Question: which of the 9 crystals that contain tellurium reaches a transverse speed of sound of 1.663 km/s, within 0.030 km/s? It is answered by calculating one candidate at a time with PET-OMAD-S in UPET 0.3.1.

Known in advance is the mean atomic mass of every candidate:

\begin{tabular}{lrr}
\hline
candidate & structure & mean atomic mass (u) \\
\hline
Zr8TeSe3N8 & Imm2 & 60.32 \\
Zn4Te3Se & P3m1 & 90.41 \\
InAuTe2 & R3m & 141.75 \\
Cd2TeSe & P-4m2 & 107.85 \\
ZnInPTe & R3m & 84.69 \\
MgPb4TeSe4 & R3m & 129.66 \\
Pb4Te2SeS & C2/m & 149.38 \\
Ge4TeSe2S & C2/m & 76.02 \\
Zn4TeSe2S & C2/m & 72.39 \\
\hline
\end{tabular}

Among crystals that contain tellurium, a higher mean atomic mass has mostly gone with a lower transverse speed of sound in earlier results, so the search uses this as a guide.

Candidate one, ZnInPTe, has a transverse speed of sound of 2.217 km/s. Since the value is too high, the search moves to a higher mean atomic mass. The choice is Cd2TeSe (107.85 u), which gives 1.540 km/s. Below the target: a lower mean atomic mass is needed, and Zn4Te3Se, at 90.41 u, gives 2.063 km/s. Result: no crystal found. From the results so far and the rule that guided the search, the wanted crystal should have a mean atomic mass between 90.41 u and 107.85 u, yet none of the untried candidates falls in that range. The closest result was that of Cd2TeSe, with 1.540 km/s.